Here is a search problem. Which of these 8 crystals of two elements has a minimum direct gap of 2.043 eV to within 0.200 eV? We answer it with GPAW at the HSE06@PBE level, one candidate after another. Keep in mind that the geometries come from an earlier relaxation with LDA. We already know the mean atomic mass of every candidate, as listed below.

| candidate | structure | mean atomic mass (u) |
|---|---|---|
| La2S3 | Pnma | 75 |
| SnF2 | fluorite | 52 |
| MgO | zinc blende | 20 |
| CdF2 | fluorite | 50 |
| ZrO2 | P4_2/nmc | 41 |
| In2S3 | Imm2 | 65 |
| Na2O | Pn-3m | 21 |
| Ga2O3 | Cc | 37 |

Earlier results for crystals of two elements show that those with a higher mean atomic mass mostly have a smaller minimum direct gap. We use this to guide the choice.

1. First up is ZrO2, with a result of 6.224 eV.
2. Too high a result points to a higher mean atomic mass, and La2S3, at 75 u, is calculated next, yielding 1.724 eV.
3. Being below the target, the result points to a lower mean atomic mass. For In2S3 (mean atomic mass 65 u), the calculation gave 1.848 eV.

This crystal meets the target, and we have found it after three runs.